The search looked for an ionisation energy of 5.552 eV, within 0.070 eV, among 9 films with (100) faces. Each candidate was calculated in turn in SIESTA at the WC level. Before these calculations, all structures had been relaxed with r2SCAN.

Earlier calculations had given the band gap for each candidate, listed in the table below.

\begin{tabular}{lrrr}
\hline
candidate & crystal structure & film & band gap (eV) \\
\hline
Mg4ZnO5(100) & C2/m & 17.2 Å & 0.313 \\
GaIn4As5(100) & I-4 & 19.0 Å & 0.709 \\
Cd6TeS5(100) & C2 & 18.9 Å & 1.203 \\
In3As2P(100) & Imm2 & 8.5 Å & 1.081 \\
Ga5As3P2(100) & Imm2 & 7.9 Å & 1.114 \\
Sr2GaSbO6(100) & I4/m & 11.0 Å & 0.926 \\
MgCd2S3(100) & Pmn2\_1 & 4.1 Å & 2.794 \\
CsAuBr3(100) & I4/mmm & 11.5 Å & 0.799 \\
AlIn2SbAs2(100) & Imm2 & 8.5 Å & 1.020 \\
\hline
\end{tabular}

In earlier results for films with (100) faces, those with a larger band gap tended to have a higher ionisation energy. Candidates were chosen with this in mind.

The search began with GaIn4As5(100), which gave 4.490 eV. A candidate with a larger band gap was needed because the result was too low. Ga5As3P2(100), with 1.114 eV, gave 5.032 eV. Since the value fell short of the target, the next candidate was Cd6TeS5(100), with a larger band gap of 1.203 eV. Its result was 5.559 eV. This crystal matched the target of 5.552 eV, and the search was ended after three runs.